Calculations with TPSS in VASP 6.6.1 are used to find the pressure at which the volume per atom of GeC (wurtzite) equals 11.70 Å³ within 0.01 Å³. Runs are restricted to 0, 1.5, 3 and 4.5 GPa, and the search is confined to these settings.

Starting at 0 GPa, the result is 11.88 Å³. It is known that pressure lowers the volume per atom. Because the current value is too high, the next run used 1.5 GPa and obtained 11.79 Å³.

A linear estimate puts the target at roughly 3.0 GPa, so the next run is at 3 GPa, the closest setting. It gives 11.70 Å³. Since the result is within the tolerance, the search ends.